One at a time, 14 crystals that contain gallium are calculated with PET-MAD-S 1.6+D3(BJ) in UPET 0.3.1 until one reaches a shear modulus of 52 GPa, within 3 GPa. From earlier calculations, the candidates have the following mean nearest-neighbour distances:

```json
[
  {"candidate": "Ga3Se2S (Cm)", "mean nearest-neighbour distance (Å)": 2.4024},
  {"candidate": "AlGa3In2P6 (C2)", "mean nearest-neighbour distance (Å)": 2.3847},
  {"candidate": "Ga3As2P (P3m1)", "mean nearest-neighbour distance (Å)": 2.3955},
  {"candidate": "AlGa2As3 (I-4m2)", "mean nearest-neighbour distance (Å)": 2.4420},
  {"candidate": "GaIn3P4 (P-43m)", "mean nearest-neighbour distance (Å)": 2.4399},
  {"candidate": "Ga3In2SbAs4 (I-4m2)", "mean nearest-neighbour distance (Å)": 2.5323},
  {"candidate": "YGaInN3 (Cc)", "mean nearest-neighbour distance (Å)": 2.0309},
  {"candidate": "NbGaF8 (Cmmm)", "mean nearest-neighbour distance (Å)": 1.8491},
  {"candidate": "Ga2In2SeS3 (P3m1)", "mean nearest-neighbour distance (Å)": 2.4640},
  {"candidate": "Al2Ga3InN6 (P1)", "mean nearest-neighbour distance (Å)": 1.9173},
  {"candidate": "AlGaIn2Sb4 (Pmm2)", "mean nearest-neighbour distance (Å)": 2.7014},
  {"candidate": "GaAlP2 (P3m1)", "mean nearest-neighbour distance (Å)": 2.3537},
  {"candidate": "Sc4AlGaN6 (Pmmm)", "mean nearest-neighbour distance (Å)": 2.1316},
  {"candidate": "YGaIn2N4 (Cm)", "mean nearest-neighbour distance (Å)": 2.0602}
]
```

Within crystals that contain gallium, earlier results indicate that the shear modulus is mostly lower where the mean nearest-neighbour distance is larger. This guides which candidate comes next.

The first candidate is Ga3In2SbAs4, with a shear modulus of 31 GPa. Below the target. Next is Ga3As2P, whose mean nearest-neighbour distance is smaller at 2.3955 Å, giving 44 GPa. The last two results, joined by a straight line, place the target at a mean nearest-neighbour distance of about 2.3113 Å. GaAlP2, at 2.3537 Å, is nearest and gives 49 GPa. This crystal fits the target, and no further candidates are needed.